Calculations with PBE, carried out in GPAW 26.7.0, were used to determine the biaxial strain in the (001) plane at which the Fermi velocity of TiCoCu2 (P4mm) equals 3.422 ×10⁵ m/s within 0.002 ×10⁵ m/s. Structural relaxation was carried out separately, with PBEsol, before the properties were computed. The search is restricted to the computed settings, namely 0, +0.5, +1 and +1.5 %.

A first calculation at 0 % gives 3.345 ×10⁵ m/s.

A value that is too low at the outermost setting leaves only one direction open. This was the outcome of the first run, and the search continued with +1 %, which gave 3.423 ×10⁵ m/s.

This value lies within the tolerance of the target, and the search stops after two runs.

An interpolation between the runs places the exact value of 3.422 ×10⁵ m/s near +0.987 %.